A search over pressure for a chosen volume per atom of GaB2SbN2 (Cm)

To find the pressure at which GaB2SbN2 (Cm) had a volume per atom of 14.73 Å³, within 0.20 Å³, a series of rVV10 calculations was run in VASP. Runs could be performed only at 0, 2, 4 and 8 GPa.

The first run, at 0 GPa, gave 19.39 Å³.

The value so far was too high. Since pressure lowers the volume per atom, the next run used 4 GPa, which gave 16.51 Å³.

A linear estimate from the last two runs put the target at about 6.5 GPa, so the next run was made at the nearest available setting, 8 GPa. It gave 14.67 Å³.

That value was close enough to 14.73 Å³, and no further runs were made. In total the search took three runs.